Target: a transverse strain of -0.382 % (within 0.080 %) for Pb3O4 (P4_2/mbc). The strain along [100] under uniaxial stress is varied and each setting is calculated with PET-OMAD-S in UPET. The answer is limited to the computed settings, which are -2, -1, +1 and +2 %.

First run: +2 %, giving -0.705 %. The current result is too low, and a crystal that is stretched in one direction usually shrinks across it. The search therefore moves to +1 %. This gives -0.342 %. The run at +1 % gives -0.342 %, which meets the target of -0.382 %. Exactly -0.382 % would lie at about +1.11 %, interpolated between the runs.